The target is a band gap of 1.49 eV, with a tolerance of 0.10 eV. The candidates are 14 crystals that contain germanium. The band gap comes from PBE0 calculations in VASP, one crystal at a time. The geometries used here come from an earlier relaxation with PBEsol. The mean atomic mass is available for all candidates before the search. The list follows.

```
candidate   structure  mean atomic mass (u)
ZnAu2GeS4       I-42m                 82.52
Zr2NiPtGe2      P-4m2                 96.91
Si4GeSn          Pmma                 50.61
ScNbGe2O8       I-4m2                 34.26
Ge3N4          P6_3/m                 39.13
Mg3SiGe2N6       P31m                 27.53
GeSiC2           P3m1                 31.18
Si5Ge5C2           Pm                 43.97
Si8GeSnC10         Pm                 26.81
Si2Ge        I4_1/amd                 42.93
HfTi2GeO8       I-4m2                 39.57
SiGe4            Imma                 63.72
GeS2           P3_221                 45.58
BaGe2SnO7        Imma                 46.66
```

Earlier results for crystals that contain germanium show that a higher mean atomic mass mostly goes with a smaller band gap. This guides the choice of candidates.

GeS2 is calculated first. It gives 3.58 eV. Too high. ZnAu2GeS4 is chosen next for its higher mean atomic mass of 82.52 u. The result is 1.28 eV. This is too low. A crystal with a lower mean atomic mass is next: SiGe4, with 63.72 u. It gives 1.48 eV. The search ends with this crystal, after three runs. Its result is within the tolerance.